### Picking out one of the crystals of space group I-4m2 by its minimum direct gap

Which of these 14 crystals of space group I-4m2 has a minimum direct gap of 3.562 eV, within 0.100 eV? We find out by calculating minimum direct gap for one candidate after another with mBJ in VASP. Before any of this, the crystal structures were relaxed using PBEsol. We start from the mean atomic mass of each candidate, which is already known:

| candidate | mean atomic mass (u) |
|---|---|
| Si2SnC3 | 35.2 |
| Mg3ZnCd4Te8 | 100.5 |
| Cd2HgSe3 | 110.4 |
| Si5Ge | 35.5 |
| Zr2TiSiO8 | 32.2 |
| Al2InSbP2 | 58.7 |
| Si2GeC3 | 27.5 |
| Hf2SiPbO8 | 60.0 |
| HfSi2SnO8 | 40.1 |
| YNbO4 | 41.0 |
| SnSiO4 | 35.1 |
| Ga2BP3 | 40.5 |
| Al2InP3 | 43.6 |
| ZnCd2Se3 | 87.9 |

So to pick the next candidate, we lean on what earlier results show for crystals of space group I-4m2: those with a higher mean atomic mass mostly have a smaller minimum direct gap.

First up is Mg3ZnCd4Te8: 2.312 eV. Too low. Next is Hf2SiPbO8, whose mean atomic mass is lower at 60.0 u, and it gives 3.500 eV. That's within the tolerance of the target, so we have found our crystal.